Given 11 crystals of three elements, we look for one whose effective hole mass equals 1.477 mₑ within 0.080 mₑ, calculating candidates one by one with GLLB-SC in GPAW. The geometries used here come from an earlier relaxation with PBEsol.

The table lists the band gap of every candidate, taken from earlier calculations.

| candidate | band gap (eV) |
|---|---|
| ZnSiO3 (Ibam) | 6.5 |
| TaAgO3 (cubic perovskite) | 3.5 |
| ScAlN2 (P-4m2) | 4.4 |
| Ga2AsP (P-4m2) | 1.9 |
| Al3InP4 (Pm) | 2.6 |
| Hf2SiN4 (Cc) | 4.1 |
| GaAl3N4 (C2/m) | 4.4 |
| Ge2SnC3 (Cm) | 2.4 |
| Al2SbAs (Pmn2_1) | 1.6 |
| AlInAs2 (P3m1) | 1.2 |
| Zn2HgS3 (I-4m2) | 2.0 |

For crystals of three elements, earlier results indicate that the effective hole mass is mostly larger where the band gap is larger. The choice of candidates follows this trend.

The first candidate is Hf2SiN4. Its effective hole mass comes out as 2.238 mₑ. The value exceeds the target, so the choice moves to a smaller band gap. Al3InP4 (2.6 eV) gives 0.433 mₑ. A straight line through the last two results puts the target at a band gap of about 3.5 eV. Of the remaining candidates, TaAgO3 comes nearest (3.5 eV). It gives 1.493 mₑ. The search therefore ends with this crystal.